# The biaxial strain in the (100) plane that gives La2CuO4 (I4/mmm) a chosen volume per atom

We seek the biaxial strain in the (100) plane for which the volume per atom of La2CuO4 (I4/mmm) equals 14.139 Å³ within 0.020 Å³. The calculations are done with PBEsol using VASP. Calculations could be carried out at -0.8, 0, +0.8 and +1.6 % and at no other settings.

The first run, at 0 %, gives 14.002 Å³.
The result so far is too low. It is known that stretching a crystal usually gives it more volume. The next run therefore uses +1.6 %. It gives 14.255 Å³.
Fitting a straight line to the last two runs points to about +0.87 %. We take +0.8 % as the nearest option. The result is 14.127 Å³.
This value meets the target of 14.139 Å³ within the tolerance. The search is complete.

Each run mentioned so far appears in the table below. Rows follow the order in which the runs were made.

```
strain (%)  volume per atom (Å³)
0                         14.002
1.6                       14.255
0.8                       14.127
```